I looked for the biaxial strain in the (010) plane at which the mean nearest-neighbour distance of SiGeSn2O8 (Cmm2) hits 1.8827 Å (tolerance 0.0030 Å), using PBE in VASP 6.6.1. Runs are only available at -1.5, 0, +1.5 and +3 %.

Starting at 0 %: 1.8911 Å. Stretching a crystal usually moves its atoms apart. With the current value too high, that points to −1.5 %, and the run there gives 1.8773 Å. −1.5 % and 0 % sit next to each other and their results straddle 1.8827 Å, but both fall outside the tolerance. The nearer one is −1.5 %, at 1.8773 Å. A linear estimate between them gives roughly −0.9 %.